Screening crystals of space group C222 for a target Young's modulus

This search covers 12 crystals of space group C222. We seek a Young's modulus of 231.61 GPa within 10.00 GPa. Each candidate is calculated in turn with PET-OMat-S in UPET 0.3.1. For each candidate, the volume per atom is known from earlier calculations. The values are as follows.

| candidate | volume per atom (Å³) |
|---|---|
| Zr2CrSi6 | 15.085 |
| Ta2NbSi2Ge4 | 15.879 |
| ZrTa2Si6 | 15.308 |
| HfTi2NbO8 | 12.911 |
| HfTa2Si6 | 15.186 |
| Zn3Te2Se | 24.765 |
| Hf3TiSi8 | 15.772 |
| Cr2WSi6 | 12.548 |
| ZrHf3Si4Ge4 | 17.202 |
| AuPtGe8 | 19.057 |
| W2MoSi6 | 13.582 |
| ZrTi3Si4Ge4 | 15.809 |

In earlier results for crystals of space group C222, a lower Young's modulus mostly comes with a larger volume per atom. Candidates are chosen with this in mind. A first calculation, for Cr2WSi6, gives 328.93 GPa. Since the value is too high, we try Ta2NbSi2Ge4. Its volume per atom of 15.879 Å³ is larger. The result is 257.44 GPa. A straight line gives about 17.083 Å³ for the volume per atom. Among the remaining crystals, ZrHf3Si4Ge4 (17.202 Å³) is nearest. The result is 203.38 GPa. The search found no matching crystal. Judging by the results and the guiding rule, the wanted volume per atom lies between 15.879 Å³ and 17.202 Å³. The untried candidates all fall outside these limits. Of the computed crystals, Ta2NbSi2Ge4 came nearest, at 257.44 GPa.